To find the share of Ni replaced by Cu for which the lattice parameter b of NiB (Cmcm) is 7.30 Å (within 0.01 Å), I ran a series of r2SCAN+rVV10 calculations in the unnamed code. Only 0, 8.33, 12.5 and 25 % can be used as settings.

Starting at 25 %, I obtain 7.34 Å.

First run: an extreme setting, and the value is too high. There is nothing further out in that direction, so the search moves the other way. 12.5 % gives 7.33 Å.

The last step went in the right direction but not far enough, so I continued to 0 %. It gives 7.30 Å.

That is close enough to the target of 7.30 Å, and no further runs were needed.